## The lattice parameter a of Ti4CdP4S (I4/mmm) as a function of pressure

Goal: a lattice parameter a of 8.30 Å for Ti4CdP4S (I4/mmm), within 0.04 Å, by choice of pressure. The runs are done with MACE-MPA-0 in MACE 0.3.16. The calculations can be set up for the following settings and no others: 0, 4, 8 and 16 GPa.

The first run, at 16 GPa, gives 8.17 Å. The value so far is too low. Since pressure usually shortens the lattice parameters, the next run uses 4 GPa. It gives 8.53 Å. The last two runs define a line that meets the target near 11.7 GPa. Running at 8 GPa, the nearest setting, gives 8.38 Å. The search ends without a setting inside the tolerance. The results for 8 GPa and 16 GPa, which are neighbours, enclose the target of 8.30 Å. Of these, 8 GPa comes closest with 8.38 Å. Drawing a straight line between them gives about 11.0 GPa for the target.